Here we search 10 crystals of the Cu3Au type for one whose longitudinal speed of sound comes to 3.8 km/s within 0.1 km/s. Calculations with SevenNet-l3i5 in SevenNet are run for one candidate at a time. Before starting, it helps to look at the mean nearest-neighbour distance of the candidates, which earlier calculations have already provided.

\begin{tabular}{lr}
\hline
candidate & mean nearest-neighbour distance (Å) \\
\hline
Al3Co & 2.68 \\
NbIr3 & 2.78 \\
TaIr3 & 2.78 \\
VIr3 & 2.72 \\
CoPd3 & 2.74 \\
Ag3Pt & 2.90 \\
Cu3Pt & 2.63 \\
MnPt3 & 2.78 \\
Ni3Sb & 2.63 \\
Mn3Pd & 2.56 \\
\hline
\end{tabular}

Among crystals of the Cu3Au type, earlier results show that the longitudinal speed of sound is mostly lower when the mean nearest-neighbour distance is larger. This guided which candidate we tried.

We begin the search with Al3Co and obtain a longitudinal speed of sound of 6.6 km/s. That is too high. The next candidate should have a larger mean nearest-neighbour distance, so we choose Ag3Pt, with 2.90 Å, and obtain 3.8 km/s. That matches the target of 3.8 km/s, and so this crystal is the one sought. The search took two runs in total.